Problem: which of 13 crystals that contain carbon has a volume per atom of 14.4 Å³, within 0.2 Å³? We calculate the volume per atom one candidate at a time, with Tersoff in LAMMPS. The mean atomic mass of each candidate is already known. It is listed below.

```json
[
  {"candidate": "Si3C (P-4m2)", "mean atomic mass (u)": 24.1},
  {"candidate": "Si3C (R3m)", "mean atomic mass (u)": 24.1},
  {"candidate": "Si9C (Cm)", "mean atomic mass (u)": 26.5},
  {"candidate": "Si2C (P-3m1)", "mean atomic mass (u)": 22.7},
  {"candidate": "Si5C3 (P-43m)", "mean atomic mass (u)": 22.1},
  {"candidate": "Si2C3 (I-4m2)", "mean atomic mass (u)": 18.4},
  {"candidate": "Si11C (Pm)", "mean atomic mass (u)": 26.7},
  {"candidate": "Si7C (R3m)", "mean atomic mass (u)": 26.1},
  {"candidate": "Si5C3 (Cm)", "mean atomic mass (u)": 22.1},
  {"candidate": "Si7C (Pm)", "mean atomic mass (u)": 26.1},
  {"candidate": "Si7C (P3m1)", "mean atomic mass (u)": 26.1},
  {"candidate": "Si4C (R3m)", "mean atomic mass (u)": 24.9},
  {"candidate": "Si2C (P3m1)", "mean atomic mass (u)": 22.7}
]
```

Earlier results for crystals that contain carbon show a trend. Those with a higher mean atomic mass mostly have a larger volume per atom. We use this to guide the choice.

First we take Si2C (P-3m1). Its volume per atom is 12.8 Å³.

The last result lies below the target. We pick Si3C (P-4m2), since its mean atomic mass of 24.1 u is higher. Its result is 14.3 Å³.

The value matches the target within the tolerance. This crystal is the one sought, found after two runs.